We calculate the density of 13 crystals that contain oxygen one after the other with PET-OMat-S in UPET, until a value lies within 0.10 g/cm³ of 5.59 g/cm³. Known values of mean atomic mass for all candidates:

| candidate | structure | mean atomic mass (u) |
|---|---|---|
| Hf3SiO8 | Immm | 57.6 |
| MgZnO2 | P3m1 | 30.4 |
| MnGeO4 | Cmmm | 31.9 |
| YScO3 | Pnma | 36.4 |
| Mg2TiMnO6 | P4/mmm | 24.7 |
| BaSrTiPbO6 | Pmm2 | 57.6 |
| ZrSnO4 | P2_1/c | 45.7 |
| ZnSnO3 | R-3 | 46.4 |
| Sr2NiMoO6 | Fm-3m | 42.6 |
| BaCaZr2O6 | Imm2 | 45.6 |
| Hf2WGeO8 | P2 | 61.8 |
| ScTaSn2O6 | P4/mmm | 55.9 |
| SnSiO4 | Pmn2_1 | 35.1 |

Earlier results for crystals that contain oxygen show that those with a higher mean atomic mass mostly have a higher density. This guides the choice of candidates.

Candidate 1, Hf2WGeO8, yields 7.19 g/cm³. To bring the value down, ZnSnO3 is chosen for its lower mean atomic mass of 46.4 u. It yields 6.46 g/cm³. From a straight line through the last two points, the target lies at a mean atomic mass of about 28.0 u, so MgZnO2, the nearest remaining candidate at 30.4 u, is next and gives 4.10 g/cm³. Linear estimate from the last two results: a mean atomic mass of about 40.5 u. Nearest remaining candidate: Sr2NiMoO6 (42.6 u). Result: 5.62 g/cm³. This crystal fits the requirement within the tolerance, which completes the search after four runs.